Using DD-RSH-CAM in the unnamed code, I calculate the band gap of one candidate at a time until one of 10 crystals that contain oxygen reaches 6.714 eV, within 0.100 eV. For the structures themselves I relied on a prior relaxation with HSE06.

The mean atomic mass of each candidate is already known and is listed below.

| candidate | mean atomic mass (u) |
|---|---|
| ZrO2 (C2/m) | 41 |
| YCuSeO (P4/nmm) | 62 |
| Sc2InCu3O6 (C2/m) | 41 |
| Y4Cu4SeS3O4 (I4mm) | 53 |
| YCuSO (P4/nmm) | 50 |
| Y2Cu2SeSO2 (Imma) | 56 |
| Y4Cu4Se3SO4 (I4mm) | 59 |
| LaGaO3 (R-3c) | 51 |
| KNbO3 (R3m) | 36 |
| ZrSnO4 (C2/m) | 46 |

I choose the next candidate using a trend from earlier results: in crystals that contain oxygen, a higher mean atomic mass mostly comes with a smaller band gap.

1. My first calculation is for YCuSeO, and it gives 2.989 eV.
2. Since the value is too low, I choose a crystal with a lower mean atomic mass, namely ZrSnO4 at 46 u. Its result is 6.743 eV.

This is the crystal I was looking for, so the search ends here.